Goal: find the thickness of a film with (110) faces at which the band gap of HgSe (zinc blende) is 1.2 eV, give or take 0.1 eV. The calculations are done with PBE in CP2K. The available settings are 4.4, 6.6, 8.9 and 11.1 Å, and no others can be run.

The first result, at 11.1 Å, is 0.3 eV. The first run already used the setting at one end of the range, and the result came out too low. That leaves only the settings on one side, so the next run uses 6.6 Å, which gives 0.7 eV. The last step went the right way but not far enough, so we go further, to 4.4 Å. It gives 1.2 eV. With 1.2 eV at 4.4 Å, we are within range of 1.2 eV. The search needed three runs.